Which of 15 crystals that contain sulfur reaches a mean nearest-neighbour distance of 2.94 Å? A deviation of up to 0.03 Å is accepted. The candidates are calculated one after the other, using PBEsol in the unnamed code. The table lists the known mean atomic mass of each candidate.

| candidate | mean atomic mass (u) |
|---|---|
| Mg2Zn2CdS5 (Imm2) | 45 |
| Cd5HgSeS5 (P31m) | 83 |
| Al2GaAg3S6 (P31m) | 53 |
| Zn2InCuS4 (I-42m) | 55 |
| Ga3CuP2S2 (P-4m2) | 50 |
| Mg2CdS3 (Cc) | 43 |
| MgZnCd2S4 (Pm) | 55 |
| Hf3As2S3 (P-62m) | 98 |
| La4BiSbS4 (P4/mmm) | 101 |
| V2SeS (P-6m2) | 53 |
| CdPbTeS (Pmm2) | 120 |
| Ba2SrRuS6 (R-3) | 66 |
| AlWSe2S2 (Cmmm) | 72 |
| Zn6SeS5 (P-62m) | 53 |
| Zn2Cd3Se2S3 (R3m) | 72 |

Earlier results cover crystals that contain sulfur. Within this group, the mean nearest-neighbour distance is mostly larger when the mean atomic mass is higher. This trend guides the next choice.

First, Ga3CuP2S2 is tried. Its mean nearest-neighbour distance is 2.31 Å.

The value lies below the target. So the next candidate should have a higher mean atomic mass. CdPbTeS is chosen, at 120 u. Its result is 2.94 Å.

The calculation for CdPbTeS gives 2.94 Å. The target is met after two runs.